## Density among crystals that contain sulfur

Problem: which of 9 crystals that contain sulfur has a density of 5.9 g/cm³, to within 0.1 g/cm³? We calculate the density with PBEsol in VASP, one candidate at a time.

As a guide we use the mean atomic mass, known for all candidates and listed below.

```
candidate    structure  mean atomic mass (u)
Li8Se3S          Pm-3m                  27.0
ZnHgSeS            R3m                  94.3
ScTaS2O2          R-3m                  53.7
ZnCr4FeS8        F-43m                  41.8
HfSnSe2S2           Cm                  86.5
ScAlSeS2          P2/m                  43.0
Pb5Te2Se2S         R3m                 148.1
Cd3PbS4            R3m                  84.1
InCuTeS     I2_12_12_1                  84.5
```

In earlier work on crystals that contain sulfur, crystals with a higher mean atomic mass mostly had a higher density. We rely on this trend, within crystals that contain sulfur, to pick the next candidate.

Starting with ZnHgSeS, we find a density of 6.6 g/cm³. That is too high, so the next candidate has a lower mean atomic mass: InCuTeS, with 84.5 u. It gives 5.6 g/cm³. Fitting a straight line to the last two results points to a mean atomic mass of about 87.4 u. The nearest candidate left is HfSnSe2S2 with 86.5 u, and we find 5.9 g/cm³. So this is the crystal we were looking for.